Tuning the strain normal to the plane of GaTlAsP (Pmm2) through the biaxial strain in the (001) plane

The task is to find the biaxial strain in the (001) plane at which GaTlAsP (Pmm2) has a strain normal to the plane of 0.717 %. A deviation of 0.100 % is allowed. Each run uses PBE in GPAW. The runs are limited to -1.5, -0.75, +0.75 and +1.5 %.

We start at +0.75 %. The result is −0.736 %. The last result was too low. The next step follows from the fact that a crystal that is stretched in a plane usually gets thinner across it. We therefore try −1.5 %. The run gives 1.452 %.

A straight line through the last two runs reaches the target at about −0.74 %. The nearest available setting is −0.75 %. It gives 0.728 %. The result agrees with 0.717 % within the tolerance. The search ends after three runs.